Target: a minimum direct gap of 2.597 eV for Y2C3N6 (C2/m), within 0.006 eV, to be reached by adjusting the biaxial strain in the (001) plane. Runs use PBEsol in the unnamed code. Possible settings: -2.4, -1.2, 0, +1.2 and +2.4 % only.

At 0 % the result is 2.551 eV. The result lies below the target, so a second run at -1.2 % is needed to find the direction. It gives 2.520 eV. Wrong direction. Going to the other side, to +2.4 %, gives 2.599 eV. Close enough to 2.597 eV, and the search stops here.